A search among crystals of space group I-4 for a chosen minimum direct gap

Calculations in VASP with mBEEF give the minimum direct gap of one candidate at a time. The search covers 11 crystals of space group I-4. The target is 1.24 eV, within 0.10 eV. We start from earlier calculations. They give the following formation energy for the candidates.

| candidate | formation energy (eV/atom) |
|---|---|
| SnSiO4 | −2.281 |
| Be2GeSnAs4 | −0.255 |
| GaAuSnS4 | −0.402 |
| HfSnS4 | −0.906 |
| NaGaSnS4 | −0.817 |
| GaAgSnS4 | −0.515 |
| SiGeO4 | −2.487 |
| TiSiO4 | −3.198 |
| BeAg2GeS4 | −0.510 |
| HfZnCu2Se4 | −0.668 |
| Cd2SiSnP4 | −0.191 |

A rule from earlier results applies to crystals of space group I-4. Those with a higher formation energy mostly have a smaller minimum direct gap. So the formation energy guides the choice.

First up: HfZnCu2Se4, with a minimum direct gap of 1.55 eV.

Too high. We move to a higher formation energy and pick GaAuSnS4 (−0.402 eV/atom). The result is 1.25 eV.

The result matches 1.24 eV within the tolerance. The search among the crystals stops here.